Which share of Mg replaced by Hg gives MgCdSeS (P3m1) a mean nearest-neighbour distance of 2.570 Å, within 0.004 Å? Calculations with PBEsol in VASP will tell us. Our options for the calculation are 0, 25, 50, 75 and 100 %. Any answer has to be one of these.

The first run, at 75 %, gives 2.542 Å. Lower than we want. A single run can't show the direction, so we take 100 % next and get 2.571 Å. This one meets the target, since 100 % gives 2.571 Å, and we needed two runs to get there. If we interpolate between the runs, we'd hit exactly 2.570 Å at roughly 99.1 %.